Screening crystals that contain molybdenum for a target transverse speed of sound

The task is to find, among 11 crystals that contain molybdenum, a crystal with a transverse speed of sound of 2.998 km/s, within 0.050 km/s. Candidates are calculated one at a time with PBEsol in the unnamed code.

Each candidate is listed below with its mean atomic mass, which is already known.

| candidate | structure | mean atomic mass (u) |
|---|---|---|
| NbRuMo2 | P4/mmm | 96 |
| TiNbRhMo | F-43m | 85 |
| TiMoGe2 | P4mm | 72 |
| TiMoN2 | Pnnm | 43 |
| Ta3Mo3C5N | P2 | 75 |
| NbIr2Mo5 | P-4m2 | 120 |
| TaPt6Mo | P-6m2 | 181 |
| Mo2GeC | P-6m2 | 69 |
| TiAl4Mo | Amm2 | 42 |
| AlMo | Cmmm | 61 |
| Ta2Mo3 | I4/mmm | 130 |

In earlier results for crystals that contain molybdenum, the transverse speed of sound is mostly lower when the mean atomic mass is higher. This relation is used to select the next candidate.

1. The search starts with TiMoN2, which gives 5.374 km/s.
2. The result is too high. The next candidate, TaPt6Mo, has a higher mean atomic mass (181 u) and gives 2.396 km/s.
3. The result is too low. The next candidate, Ta2Mo3, has a lower mean atomic mass (130 u) and gives 2.833 km/s.
4. Drawing a straight line through the two latest results gives a mean atomic mass of roughly 111 u. Among the candidates left, NbIr2Mo5 (120 u) is closest and gives 3.013 km/s.

The result agrees with the target of 2.998 km/s within the tolerance. The search ends with this crystal.